## Finding the share of In replaced by Ga that gives In2SbP (P-4m2) a target lattice parameter c

For In2SbP (P-4m2), the share of In replaced by Ga is varied until the lattice parameter c reaches 5.92 Å within 0.02 Å. All runs use PBE+D3(BJ) in CP2K. Runs are available only at the following settings: 0, 25, 50, 75 and 100 %.

Starting at 25 %, the run returns 6.15 Å. The value is above the target, and the direction is not yet known. A second run is made at 0 %, giving 6.26 Å. Drawing a straight line through the last two results puts the target near 77 %. The next run uses 75 % and gives 5.93 Å. The target of 5.92 Å is met within the tolerance after three runs.